Which pressure gives NbC (rock salt) an elastic constant C12 of 131.30 GPa, within 0.60 GPa? Runs with PBEsol in VASP settle the question. Calculations are available only at the following settings: 0, 2.5, 5 and 7.5 GPa.

Starting at 0 GPa, the value comes out as 123.28 GPa.

Because the first setting lay at the limit of the range and the value came out too low, only one side is left to search. The run at 5 GPa gives 131.04 GPa.

The target of 131.30 GPa is thus met within the tolerance, and the search stops here.